### Volume per atom of Ba2SrTi3O9 (Amm2) as a function of biaxial strain in the (010) plane

The target is a volume per atom of 11.64 Å³ for Ba2SrTi3O9 (Amm2), to within 0.04 Å³. The setting varied is biaxial strain in the (010) plane, and each run uses PBEsol in Quantum ESPRESSO. The data cover the settings -4.5, -3, -1.5 and 0 % and no others.

Starting at 0 % yields 12.45 Å³.

So far the result is too high, and stretching a crystal usually gives it more volume. The search therefore moves to -3 %, which gives 11.91 Å³.

A straight line through the last two runs reaches the target at about -4.5 %. The nearest available setting is -4.5 %, which gives 11.66 Å³.

The search is complete after three runs, since the result lies within the tolerance.